# Setting the volume per atom of Si (P6_3/mmc) by biaxial strain in the (10-10) plane

Objective: find the biaxial strain in the (10-10) plane at which the volume per atom of Si (P6_3/mmc) reaches 20.092 Å³, within 0.030 Å³. Method: PET-OMAD-S calculations in UPET 0.3.1. The accessible settings are limited to -1, -0.5, 0, +0.5 and +1 %.

At 0 %, the first result is 20.033 Å³. Value so far: too low. Known behaviour: stretching a crystal usually gives it more volume. Next setting: +0.5 %, result 20.175 Å³. The results for the adjacent settings 0 % and +0.5 % enclose 20.092 Å³, yet each lies outside the tolerance. The closest result belongs to 0 % and amounts to 20.033 Å³. Joining the two results by a straight line gives an estimate of about +0.21 % for the target.